# Search over strain along [0001] under uniaxial stress for a target mean nearest-neighbour distance in TiAl2Mo3C2 (P3m1)

At which strain along [0001] under uniaxial stress does the mean nearest-neighbour distance of TiAl2Mo3C2 (P3m1) come to 2.269 Å, within 0.001 Å? PBEsol calculations in VASP 6.6.1 were used to find out. Only the settings -1, 0, +1 and +2 % were available for runs.

A first calculation at 0 % returned 2.260 Å. The last result was too low. The next setting, +1 %, was chosen on the side indicated by the fact that stretching a crystal usually moves its atoms apart. It gave 2.264 Å. A straight line through the last two runs reached the target at about +2.3 %. The nearest available setting was +2 %, which gave 2.269 Å. The result met the target of 2.269 Å within the tolerance, so no further runs were made.